Using GPAW with WC, candidates among 9 crystals of three elements are calculated one by one until one has a band gap of 2.02 eV, within 0.10 eV. Before these calculations, all structures had been relaxed using PBEsol.

Candidates with their known mean atomic mass:

\begin{tabular}{lrr}
\hline
candidate & structure & mean atomic mass (u) \\
\hline
HfTi3O8 & Cmmm & 38 \\
Hf3CN & R-3 & 112 \\
Co7IrSi4 & Pmm2 & 60 \\
CdZnS2 & P-4m2 & 60 \\
AlInO3 & C2/m & 38 \\
RbCdF3 & cubic perovskite & 51 \\
Al2SbAs & F-43m & 63 \\
CoPt2Si6 & Immm & 69 \\
Al4GaSb5 & Cm & 79 \\
\hline
\end{tabular}

For crystals of three elements, earlier results link a higher mean atomic mass with a smaller band gap in most cases. Candidates are picked with this in mind.

Starting with Co7IrSi4, the band gap comes out at 0.00 eV.

The result lies below the target. The next candidate therefore has a lower mean atomic mass: HfTi3O8, at 38 u, which gives 1.98 eV.

This crystal fits the target, and the search ends after two runs.